Which of 10 crystals that contain ruthenium has a density of states near the Fermi level of 0.423 states/eV per atom, within 0.020 states/eV per atom? To answer this, r2SCAN calculations in the unnamed code were run for one candidate at a time.

Earlier calculations had already given the mean nearest-neighbour distance for every candidate. These values are shown in the table.

| candidate | mean nearest-neighbour distance (Å) |
|---|---|
| TiCuRuW (P4mm) | 2.59 |
| Ti2RuMoN2 (Imm2) | 2.07 |
| Ru2Ge3 (I4/mmm) | 2.59 |
| AlCu2Ru (P-3m1) | 2.58 |
| TaAlCoRu (P4mm) | 2.60 |
| ZrRuSi (half-Heusler) | 2.61 |
| V2Ir3Ru3 (R-3m) | 2.68 |
| RhRu5 (P-6m2) | 2.63 |
| Al3CoNiRu (P3m1) | 2.47 |
| Ba2TiRuO6 (P4/mmm) | 2.14 |

The choice of candidates followed a trend seen in earlier results for crystals that contain ruthenium: where the mean nearest-neighbour distance was larger, the density of states near the Fermi level was mostly higher as well. First, V2Ir3Ru3 was calculated. Its density of states near the Fermi level came out as 0.764 states/eV per atom. Above target, so the search moved to a smaller mean nearest-neighbour distance: Al3CoNiRu (2.47 Å) gave 0.435 states/eV per atom. With this result inside the tolerance, the crystal was identified and no further candidates were examined. The search used two runs.